We asked at which share of In replaced by Al the density of InAs (zinc blende) reaches 4.4 g/cm³, to within 0.1 g/cm³, and answered this with PBE calculations in GPAW 26.7.0. The setting can take only the values 0, 25, 50, 75 and 100 %, and no other values were available for the calculations.

At 0 %, the first calculation yields 5.4 g/cm³. Because the first run was made at an extreme setting and its value came out too high, the search can move in one direction only. With 50 %, the result is 4.6 g/cm³. The last step helped but was not large enough. A run further on, at 75 %, gives 4.1 g/cm³. The target of 4.4 g/cm³ lies between the results for the neighbouring settings 50 % and 75 %, but neither result is within the tolerance. The closest is 50 %, with 4.6 g/cm³. A straight line between the two results reaches the target at about 60 %.